The question is: what biaxial strain in the (0001) plane brings the refractive index of BaTiO3 (R3m) to 2.396, to within 0.007? The calculations use PBE in VASP. The available settings are -3, -1.5, 0, +1.5 and +3 %. Values between them cannot be run.

The first run, at 0 %, gives 2.348.

Too low. A single run does not say which way to change the setting, so the next run is at -3 %. It gives 2.416.

A linear estimate from the last two runs puts the target near -2.1 %. We use the closest available setting, -1.5 %. It gives 2.382.

The target of 2.396 lies between the results of -3 % and -1.5 %. These two settings are neighbours, so there is nothing left to try between them, and neither result is within the tolerance. The closer result belongs to -1.5 %, at 2.382. By linear interpolation, the target would be reached at about -2.1 %.